The question was which of 11 crystals of space group P-4m2 has a minimum direct gap of 2.10 eV, to within 0.10 eV. I calculated the minimum direct gap for one candidate at a time with r2SCAN in VASP. The crystal structures themselves come from an earlier relaxation with PBE.

Here are the candidates with their mean atomic mass, which we already know:

```
candidate   mean atomic mass (u)
ZrHfO4                        56
HgCdTe2                      142
Zr2HfTiSe8                    87
Zn2SeS                        60
TiSnO4                        38
Rb3K3Ag2O2                    62
YGaN2                         47
NbAlO4                        31
Cd4Te3S                      108
Zr2HfTiO8                     45
ZrTiS4                        45
```

Among crystals of space group P-4m2, a higher mean atomic mass usually goes with a smaller minimum direct gap, at least in earlier results. That steered which candidates I picked. ZrHfO4 was calculated first and gave a minimum direct gap of 4.87 eV. Being above the target, this pointed towards a higher mean atomic mass, so I took Cd4Te3S next, with a mean atomic mass of 108 u, and got 0.96 eV. Going by a straight line through the last two results, the target should lie at a mean atomic mass near 93 u. I chose Zr2HfTiSe8 (87 u), the closest of those not yet tried, and got 0.37 eV. With Zr2HfTiSe8 the search went backwards, despite the rule of thumb, so the mean atomic mass evidently isn't everything. Since the result is below the target, I picked Zn2SeS, whose mean atomic mass is lower, at 60 u. It came out at 2.04 eV. So this is the crystal in question, and the search ended after four runs.